The question is at which biaxial strain in the (001) plane the maximum zone-centre phonon frequency without LO shift of Y2TeO2 (I4/mmm) reaches 490.1 cm⁻¹, within 2.0 cm⁻¹. We answer it with PBEsol calculations in VASP 6.6.1. Runs exist for -1, 0, +1 and +2 %. Those are the only settings we can pick from.

Our first setting is 0 %, and it gives 517.6 cm⁻¹. That's too high, but one run doesn't tell us which way to go, so we try −1 % next. It gives 531.0 cm⁻¹.

If we draw a straight line through the last two runs, it reaches the target at about +2.1 %. The nearest setting we can use is +2 %, and that gives 490.9 cm⁻¹. So the result falls within the tolerance, and the search is finished after three runs.

For reference, here is every run in the order it was made.

| strain (%) | max. phonon at Γ, no LO shift (cm⁻¹) |
|---|---|
| 0 | 517.6 |
| −1 | 531.0 |
| 2 | 490.9 |